The question here is at which biaxial strain in the (110) plane the density of CdO (zinc blende) reaches 6.29 g/cm³, within 0.01 g/cm³. Calculations with MACE-MPA-0 in MACE are used to answer it. Calculations are available only at the following settings: -2, -1, 0, +1 and +2 %.

A first calculation at 0 % yields 6.24 g/cm³.

With the result too low, we can rely on a simple physical fact: stretching a crystal usually lowers its density. The setting that this suggests next is -1 %, and it gives 6.29 g/cm³. The result lies within the tolerance of the target value, so no further runs are needed.